Finding the biaxial strain in the (100) plane at which LaVO4 (I4_1/amd) reaches a chosen density

For LaVO4 (I4_1/amd), the question is what biaxial strain in the (100) plane gives a density of 4.34 g/cm³, within 0.01 g/cm³. Runs at different settings were calculated in UPET with PET-OMat-S. Only a fixed set of settings is available for the runs, namely 0, +1, +2 and +3 %.

The search starts at 0 %, where the result is 4.50 g/cm³. Because stretching a crystal usually lowers its density, and the value at this point is too high, it makes sense to move to +2 %. This run gave 4.38 g/cm³. The last two results suggest, using a straight line, that the target lies at about +2.7 %. The run at +3 %, the nearest available setting, gives 4.32 g/cm³. The target of 4.34 g/cm³ lies between the results for +2 % and +3 %, which are neighbouring settings, but neither result is within the tolerance. The closest is +3 %, with 4.32 g/cm³. A straight line between the two results reaches the target at about +2.7 %.